The search described here concerns the biaxial strain in the (0001) plane at which the in-plane stress of In5As2P3 (R3m) attains 1.33 GPa, allowing a deviation of 0.20 GPa. It relies on calculations with GFN1-xTB, run in tblite 0.8.0. The set of permitted settings comprises -2.4, -1.2, +1.2 and +2.4 % and nothing beyond these.

The first run, at -2.4 %, gives -2.57 GPa. It is known that more stretching needs more tensile stress. As the value at this stage is too low, the search proceeds to +1.2 %, which gives 1.22 GPa. The result is therefore close enough to the target of 1.33 GPa, and the search ends after two runs.